# Searching over pressure for a target volume per atom in TaVO5 (Pm)

The aim here is to find the pressure that gives TaVO5 (Pm) a volume per atom of 12.597 Å³, within 0.050 Å³. I ran the calculations with PBE in Quantum ESPRESSO. The available settings are 0, 1.5, 3, 4.5 and 6 GPa. No runs are possible between or beyond these values.

The search began at 6 GPa, with a result of 11.973 Å³. At this point the result was too low. It is known that pressure lowers the volume per atom, and that told me which side to search on. The next setting was 4.5 GPa, with a result of 12.172 Å³. Following a straight line through the last two runs leads to about 1.3 GPa. The nearest available setting, 1.5 GPa, gave 12.630 Å³. Since this lies within the tolerance, no further runs were needed. The search took three runs in total.